The goal is an in-plane stress of 3.01 GPa for HfNb2VN4 (P2/m), within 0.70 GPa. The setting varied is the biaxial strain in the (100) plane. Calculations use PBE in CP2K 2026.2. Calculations are restricted to the settings -1.6, -0.8, +0.8 and +1.6 %.

The search starts at −1.6 %. The result is −6.74 GPa. The value so far is too low. Since more stretching needs more tensile stress, the next setting is taken from the side this points to. That setting is −0.8 %. It gives −3.36 GPa.

The last two results define a straight line. This line meets the target at about +0.71 %. The next run uses the nearest setting, +0.8 %, and gives 3.36 GPa. This meets the tolerance. The workflow ends the search.